## Finding the share of S replaced by Se that gives MgHgS2 (P-4m2) a chosen effective hole mass

For MgHgS2 (P-4m2), the aim is an effective hole mass of 0.340 mₑ, within 0.008 mₑ. The share of S replaced by Se is varied, and each setting is calculated with PBEsol in Quantum ESPRESSO. No settings other than 0, 25, 75 and 100 % can be run.

The search begins at 75 %, which yields 0.202 mₑ. The result lies below the target. A single run gives no direction, so the next run is at 100 %. This yields 0.170 mₑ. The value moved away from the target. A run on the opposite side, at 25 %, gives 0.288 mₑ. The value moved toward the target but did not reach it. A run further along, at 0 %, gives 0.336 mₑ. This meets the target of 0.340 mₑ within the tolerance. Four runs were needed in total.